At which biaxial strain in the (001) plane does the in-plane stress of Sn (diamond) reach -0.50 GPa, within 0.06 GPa? This was determined by PBEsol calculations in Quantum ESPRESSO 7.5. The setting may take the values -1, -0.5, +0.5 and +1 % and no others.

The value obtained at -0.5 %, the starting point, is -0.19 GPa. So far the value is too high. It is known that more stretching needs more tensile stress. The search therefore continues with -1 %, and the result is -0.53 GPa. As this lies within the tolerance around the target value, -0.50 GPa, the search stops here after two runs. An interpolation between the runs places the exact target of -0.50 GPa near -0.956 %.